## Matching a required surface energy within a set of films that contain gallium

Search over 10 films that contain gallium for a surface energy of 0.563 J/m², to within 0.030 J/m². Calculations: PBE in VASP, one crystal at a time. From previous calculations, the mean nearest-neighbour distance of each candidate is as follows.

```
candidate	crystal structure	film	mean nearest-neighbour distance (Å)
GaInP2(100)	Pmn2_1	6.1 Å	2.4054
Al2Ga2PN3(11-20)	P3m1	6.6 Å	1.9203
Ga4As3P(11-20)	R3m	8.0 Å	2.4284
Ga5Sb4As(100)	I-4m2	4.3 Å	2.5906
Ga2SbAs(010)	Pmc2_1	14.6 Å	2.5455
AlGa5P6(010)	Cm	17.5 Å	2.3685
GaBPN(11-20)	R3m	4.8 Å	1.7016
Ga3InAs4(010)	Cm	8.3 Å	2.4880
Ga2CO(11-20)	P3m1	6.7 Å	1.9347
AlGa2Sb3(100)	Imm2	6.6 Å	2.6879
```

In earlier results for films that contain gallium, a lower surface energy was mostly found together with a larger mean nearest-neighbour distance. This steers the choice.

1. The first crystal calculated is Ga5Sb4As(100), giving 0.371 J/m².
2. That is below the target. Moved to a smaller mean nearest-neighbour distance with AlGa5P6(010), at 2.3685 Å. Result: 0.733 J/m².
3. The last two results, joined by a straight line, meet the target at a mean nearest-neighbour distance of about 2.4728 Å. Of the remaining crystals, Ga3InAs4(010) (2.4880 Å) is closest. It gives 0.416 J/m².
4. A straight line through the last two results puts the target at a mean nearest-neighbour distance of about 2.4326 Å. Nearest of those left is Ga4As3P(11-20), at 2.4284 Å, and it gives 0.575 J/m².

Match found: this is the crystal that was looked for. Search closed.